Finding the biaxial strain in the (0001) plane that gives Ca2N (R-3m) the wanted strain normal to the plane

For Ca2N (R-3m), we want the biaxial strain in the (0001) plane at which its strain normal to the plane equals -0.506 % within 0.040 %. Runs with revPBE in SIESTA 5.4.2 settle this. Calculations were possible only at -1.5, -0.75, +0.75 and +1.5 %.

We start at -0.75 %, which gives 0.149 %.

The value so far is too high. Since a crystal that is stretched in a plane usually gets thinner across it, the next setting should lie on the side that corrects this, so we try +1.5 %, which gives -0.525 %.

The result is within the tolerance, so the search is complete after two runs in total.